# Share of Se replaced by S required for a target band gap of Ga2TeSe (single layer)

Calculations with HSE06 in VASP determine the share of Se replaced by S at which the band gap of Ga2TeSe (single layer) comes to 1.80 eV, within 0.02 eV. Structures had been relaxed with r2SCAN before these calculations. Calculations are available only at 0, 33.3, 66.7 and 100 %.

Starting at 100 % gives 1.76 eV. The first run sat at one end of the settings and fell short of the target. Only one side is left to search, so 33.3 % comes next, with 2.00 eV. The results at 33.3 % and 100 % bracket the target. A run at 66.7 %, between them, gives 1.88 eV. No setting meets the tolerance. The target 1.80 eV lies between the results for 66.7 % and 100 %, but neither is close enough. The nearest is 100 %, with 1.76 eV. Linear interpolation reaches the target at about 89 %.